The task is to find, among 11 crystals of space group R3m, one with an elastic constant C12 of 35.2 GPa, within 1.0 GPa. Candidates are calculated one by one with PBE+D3(BJ) in GPAW.

Each candidate has a known formation energy from earlier work. The values are these:

| candidate | formation energy (eV/atom) |
|---|---|
| MoAsBr | −0.261 |
| CeZrS2O2 | −2.540 |
| GaInSe2 | −0.506 |
| InTe | −0.274 |
| Mg2AsBr | −0.754 |
| Mg2PBr | −0.800 |
| NiICl | −0.523 |
| TaS2 | −1.187 |
| WS2 | −0.964 |
| Mg2PI | −0.697 |
| BiAsTe2Se | −0.162 |

The choice rests on earlier results for crystals of space group R3m. In these, the elastic constant C12 mostly falls as the formation energy rises.

The first candidate is InTe. Its elastic constant C12 comes out at 17.2 GPa.

The last result is too low. So a crystal with a lower formation energy is next: WS2, with −0.964 eV/atom. It gives 55.1 GPa.

Linear estimate from the last two results: a formation energy of about −0.602 eV/atom. The nearest remaining candidate is NiICl (−0.523 eV/atom). Result: 24.4 GPa.

The last two results define a straight line. It meets the target near a formation energy of −0.678 eV/atom. Closest left: Mg2PI, at −0.697 eV/atom, giving 35.6 GPa.

This meets the target: Mg2PI, with 35.6 GPa. It took four runs.